The task is to find, among 11 crystals of three elements, a crystal with a Debye temperature of 393.33 K, within 10.00 K. The Debye temperature is computed for one candidate after another, using PET-OMAD-S in UPET. We already have the mean atomic mass for each crystal. It is shown in the table.

```json
[
  {"candidate": "Ti4NbN5", "structure": "Immm", "mean atomic mass (u)": 35.44},
  {"candidate": "MgCuSn", "structure": "half-Heusler", "mean atomic mass (u)": 68.85},
  {"candidate": "Rb4IF3", "structure": "Pm-3m", "mean atomic mass (u)": 65.72},
  {"candidate": "SiSn3O8", "structure": "Immm", "mean atomic mass (u)": 42.68},
  {"candidate": "Sc2SbAs", "structure": "P4/mmm", "mean atomic mass (u)": 71.65},
  {"candidate": "In2AsP", "structure": "Pmn2_1", "mean atomic mass (u)": 83.88},
  {"candidate": "Zn2SO", "structure": "P-4m2", "mean atomic mass (u)": 44.70},
  {"candidate": "In2TeC", "structure": "R-3m", "mean atomic mass (u)": 92.31},
  {"candidate": "NbW2Mo", "structure": "C2/m", "mean atomic mass (u)": 139.13},
  {"candidate": "Al3BAs4", "structure": "R3m", "mean atomic mass (u)": 48.93},
  {"candidate": "MgBeS4", "structure": "P2_1/c", "mean atomic mass (u)": 26.93}
]
```

Among crystals of three elements, a higher mean atomic mass mostly goes with a lower Debye temperature. This is known from earlier results. It helps us choose the next candidate.

First we take In2TeC. Its Debye temperature is 240.89 K. That value is too low. A lower mean atomic mass should help, so we try Rb4IF3 (65.72 u). The result is 175.94 K. This is unexpected. The result for Rb4IF3 is further from the target, although its mean atomic mass pointed the other way. Other factors besides the mean atomic mass must matter. We carry on. We are below the target. We therefore move to a lower mean atomic mass. The candidate MgBeS4 has 26.93 u and gives 551.21 K. A linear estimate from the last two results suggests a mean atomic mass of about 43.25 u. Among those left, SiSn3O8 is nearest, at 42.68 u. Its result is 564.21 K. For SiSn3O8, the value went the wrong way. So the mean atomic mass does not fully determine the outcome. The search goes on. We are above the target. We therefore move to a higher mean atomic mass. The candidate Al3BAs4 has 48.93 u and gives 386.60 K. The result agrees with the target 393.33 K within the tolerance. The search ends with this crystal after five runs.